Which of 14 crystals that contain rhodium has a density of states near the Fermi level of 1.035 states/eV per atom, within 0.040 states/eV per atom? We calculate the density of states near the Fermi level for one candidate at a time with PBEsol in the unnamed code.

Candidates and their known mean atomic mass:

| candidate | structure | mean atomic mass (u) |
|---|---|---|
| PdRhO2 | R-3m | 60.3 |
| Ag5RhMo2 | Amm2 | 104.3 |
| TiAlRhIr | P4mm | 92.5 |
| Rh2Ir | Immm | 132.7 |
| Al3NiPtRh | P4mm | 72.9 |
| SrRhAs | P6_3/mmc | 88.5 |
| TiAl5Rh | P4/mmm | 40.8 |
| RhMo | R-3m | 99.4 |
| BaRh2 | cubic Laves | 114.4 |
| Zr3Al3Cu2Rh | P-62m | 65.0 |
| NiRh2 | Immm | 88.2 |
| TaRhRu2 | P4/mmm | 121.5 |
| TaPd3Rh5 | Imm2 | 112.8 |
| Al2RhIr | P3m1 | 87.3 |

Among crystals that contain rhodium, a higher mean atomic mass mostly goes with a higher density of states near the Fermi level. Earlier results show this, and the search uses it.

First we calculate Al2RhIr. The density of states near the Fermi level is 0.696 states/eV per atom.

The result is below the target. Next is BaRh2, whose mean atomic mass is higher, at 114.4 u. It gives 1.289 states/eV per atom.

By a straight line through the last two points, the target lies at a mean atomic mass near 102.8 u. We pick Ag5RhMo2, with 104.3 u. It gives 0.979 states/eV per atom.

This falls short. The next candidate, TaPd3Rh5, has a higher mean atomic mass of 112.8 u. Its result is 1.058 states/eV per atom.

Done. TaPd3Rh5 gives 1.058 states/eV per atom, which meets the target. Total: four runs.